For ZrS2 (CdI2 type), the aim is to find the pressure at which the shortest interatomic distance becomes 2.519 Å, within 0.003 Å. This was done with PBEsol, using the unnamed plane-wave code. I should say that runs are possible at -1, 0, 0.3, 0.7, 1.5, 3, 5, 7.5 and 10 GPa and at nothing in between.

The first run was at 0 GPa, with a result of 2.534 Å. Up to now the value is too high. It is known that pressure usually brings the atoms closer together. Following that, the search moves on to 1.5 GPa, where the result is 2.525 Å. The linear estimate from the two latest runs is about 2.50 GPa. At 3 GPa, the nearest setting available, the result was 2.518 Å. That meets the target within the tolerance, so there was no need to go further. In all, the search used three runs.